I want to find the biaxial strain in the (0001) plane at which Sc3InN4 (R-3m) has a minimum direct gap of 1.339 eV, within 0.010 eV. For this I use PBEsol in SIESTA. The runs I have available cover -3, -2, -1 and 0 % and nothing in between.

My first calculation is at -2 %. It gives 1.430 eV. The value is too high. With only one run I cannot yet tell in which direction to move, so I make a second run at -3 %, which gives 1.340 eV. This is near enough to 1.339 eV, and the search is finished.